This section looks for the biaxial strain in the (001) plane that gives NbP (I4_1md) a density of 6.50 g/cm³, within 0.01 g/cm³. All runs use PBEsol in VASP. Calculations are available only at -0.8, 0, +0.8 and +1.6 %.

At 0 %, the first run gives 6.62 g/cm³. A result that is too high calls for a change of setting. The change is chosen because stretching a crystal usually lowers its density. +0.8 % is taken next. It yields 6.56 g/cm³. The last two runs define a straight line. It meets the target at about +1.60 %. The next run is at +1.6 %, the nearest available setting, and gives 6.50 g/cm³. This value is close enough to the target. The search is complete.